## Search for the pressure that yields a specified mean nearest-neighbour distance in ScAlO3 (I4/mcm)

The question addressed here is which pressure yields a mean nearest-neighbour distance of 1.872 Å for ScAlO3 (I4/mcm), within 0.002 Å. It is answered by PBEsol calculations in VASP 6.6.1. Runs can be carried out at 0, 4, 8 and 16 GPa and at no other settings.

The search is started at 0 GPa, which yields 1.909 Å.

It is known that pressure usually brings the atoms closer together. With the value so far too high, 8 GPa was therefore calculated next, giving 1.889 Å.

A straight line through the last two results reaches the target at about 14.8 GPa. The nearest available setting, 16 GPa, gives 1.873 Å.

The target value, 1.872 Å, is thus reached within the tolerance, and the search was stopped.